We look for the pressure that brings the density of TiTa2Co9 (P4/mmm) to 11.16 g/cm³, within 0.02 g/cm³, using LAK calculations in VASP. Each candidate setting must come from this list: 0, 2.5, 5, 7.5 and 10 GPa.

We start at 0 GPa and obtain 10.82 g/cm³. So far the result is too low, and physics points the way: pressure raises the density. The search therefore tries 5 GPa and obtains 11.05 g/cm³. A straight line through the last two runs reaches the target at about 7.4 GPa. The nearest available setting is 7.5 GPa, and it gives 11.15 g/cm³. That meets the target of 11.16 g/cm³ within the tolerance, so no further runs are needed.

The following table collects each calculation from the text, in the sequence in which it ran.

```
pressure (GPa),density (g/cm³)
0,10.82
5,11.05
7.5,11.15
```